Finding the strain along [0001] under uniaxial stress that gives SiC (P6_3mc) the wanted mean nearest-neighbour distance

We want to find the strain along [0001] under uniaxial stress at which SiC (P6_3mc) has a mean nearest-neighbour distance of 1.858 Å, give or take 0.004 Å. To find it, we run r2SCAN in the unnamed plane-wave code. The set of possible runs is limited to -4.5, -3, -1.5 and 0 %.

Starting at 0 %, the result is 1.885 Å. The value so far is too high. We know that stretching a crystal usually moves its atoms apart, so the next setting should lie on the side that corrects this. That points to -1.5 %, which gives 1.869 Å. If we draw a straight line through the last two runs, it reaches the target at about -2.5 %. The nearest setting we can use is -3 %, and that gives 1.851 Å. The search stops with no setting found. The two neighbours -3 % and -1.5 % bracket the target, 1.858 Å, but both results are outside the tolerance. We report -3 % as the closest, at 1.851 Å, and note that a straight line between the two results reaches the target at about -2.4 %.